In this example we search for a value of the thickness of a film with (11-20) faces. At that value, the electron affinity of AlInSbAs (P3m1) should be 3.89 eV, give or take 0.03 eV. We use HISS in the unnamed code for every run. The crystal structures were relaxed before these calculations. This was done with another method, HSE06. Only the following settings can be chosen for a run: 4.3, 8.6, 13 and 17.3 Å.

Our starting point is 17.3 Å. There the calculation gives 4.00 eV. The first run sat at one end of the range of settings, and its result came out too high. That leaves settings on one side only. The next run, at 8.6 Å, gives 3.64 eV. The results at 8.6 Å and 17.3 Å bracket the target. We choose 13 Å, a setting between the two. The result is 3.87 eV. The result is close enough to the target of 3.89 eV. We can stop the search now.